We want to find the strain along [0001] under uniaxial stress at which AlIn3AsP3 (P3m1) has a band gap of 1.143 eV, give or take 0.010 eV. To do so, we run calculations with r2SCAN in VASP. It helps to keep in mind that the calculations cover just -0.75, 0, +0.75 and +1.5 %, and nothing beyond these settings.

At 0 %, the starting point, the result is 1.068 eV. This falls short of the target. One result alone cannot tell us the direction to go, so we try +1.5 % next and get 0.909 eV.

A linear estimate from the last two runs puts the target near -0.71 %. The nearest setting we can use is -0.75 %, and it yields 1.136 eV. The target of 1.143 eV has now been reached closely enough, and the search finishes after three runs.